The question for Ge (diamond) is which pressure puts its volume per atom at 21.1 Å³, allowing 0.2 Å³ either way. We find out with PET-MAD-S 1.6 calculations in UPET. Only the settings 0, 2, 4 and 8 GPa were available for the calculations.

Our first run is at 0 GPa, and it comes out at 23.0 Å³. The value so far is too high. Since pressure lowers the volume per atom, the next setting should lie on the side that corrects this, so we try 2 GPa, which gives 22.3 Å³. A linear estimate from the last two runs puts the target near 5.4 GPa, so we run at 4 GPa, the closest setting available, and get 21.7 Å³. Still short of the target after a step in the right direction, we move on to 8 GPa and get 20.8 Å³. Neither 4 GPa nor 8 GPa brings the result within the tolerance, although the target of 21.1 Å³ lies between the two, and no setting sits between them. The best we can do is 8 GPa, which gives 20.8 Å³. Drawing a straight line between the two results, the target would be reached at about 6.7 GPa.